Among 17 crystals that contain phosphorus, one with a shear modulus of 34 GPa to within 3 GPa was sought. Candidates were calculated one at a time with MACE-MPA-0 in MACE. Earlier calculations provide the formation energy of each candidate, as given in the table below.

```json
[
  {"candidate": "GaB2As2P (P3m1)", "formation energy (eV/atom)": -0.02},
  {"candidate": "Al4AsP2N (R3m)", "formation energy (eV/atom)": -0.56},
  {"candidate": "MoP2 (C2/m)", "formation energy (eV/atom)": -0.47},
  {"candidate": "Al4GaP5 (Imm2)", "formation energy (eV/atom)": -0.59},
  {"candidate": "Mg3Pd3P4 (P-43m)", "formation energy (eV/atom)": -0.39},
  {"candidate": "Al2In3As2P3 (R3m)", "formation energy (eV/atom)": -0.33},
  {"candidate": "SrAg4P2 (R-3m)", "formation energy (eV/atom)": -0.27},
  {"candidate": "Al4Ga4AsP3N4 (R3m)", "formation energy (eV/atom)": -0.42},
  {"candidate": "Ga8As4P3N (R3m)", "formation energy (eV/atom)": -0.30},
  {"candidate": "Y2PN (P4/mmm)", "formation energy (eV/atom)": -1.33},
  {"candidate": "Cd2PI (R-3m)", "formation energy (eV/atom)": -0.22},
  {"candidate": "Al2Ga2SbP3 (Pm)", "formation energy (eV/atom)": -0.42},
  {"candidate": "TaSiP (P4/nmm)", "formation energy (eV/atom)": -0.57},
  {"candidate": "Ga4Sb2AsP (Cm)", "formation energy (eV/atom)": -0.25},
  {"candidate": "Zn2GaPN4 (I-4)", "formation energy (eV/atom)": -0.46},
  {"candidate": "Al3Ga2As3P2 (Cm)", "formation energy (eV/atom)": -0.48},
  {"candidate": "Mo2AsP (P-6m2)", "formation energy (eV/atom)": -0.45}
]
```

For crystals that contain phosphorus, earlier results indicate that the shear modulus is mostly lower where the formation energy is higher. This relation was used to choose candidates. The search opens with Ga4Sb2AsP, whose shear modulus comes out at 30 GPa. Since the value is below the target, the next choice is Ga8As4P3N, whose formation energy is lower at -0.30 eV/atom. The result is 37 GPa. Because this result lies within the tolerance, this crystal is the one sought, identified after two runs.